The task is to find the biaxial strain in the (001) plane at which Rb2PbO3 (Cmc2_1) has a minimum direct gap of 2.65 eV, within 0.01 eV. For this, calculations are made with mBJ in VASP. A different method, PBE, had been used to relax the crystal structures before these calculations were made. Runs are restricted to a fixed set of settings, namely -3, -2, -1 and 0 %.

To begin with, a calculation is made at -2 %. It gives 2.62 eV. The result is too low, but with only one run it is not known which way the setting should be changed. A second run is therefore made at 0 %, and 2.56 eV is obtained. A linear estimate from the last two runs puts the target at about -3.0 %. Since the nearest setting that can be used is -3 %, the next run is made there. It gives 2.65 eV. This is within the tolerance, so the search is complete.